For Re7W (Pmmm), the strain along [100] under uniaxial stress is to be found at which the mean nearest-neighbour distance comes to 2.735 Å, with a tolerance of 0.002 Å. The runs are done with EAM in LAMMPS. Runs may be carried out at -1.5, 0, +1.5 and +3 %, and at no other settings.

At -1.5 %, a value of 2.709 Å is found in the first run.

It is known that stretching a crystal usually moves its atoms apart. With the current value too low, the search was therefore moved to 0 %, which gave 2.735 Å. The target of 2.735 Å is reached within the tolerance. No further settings were tried.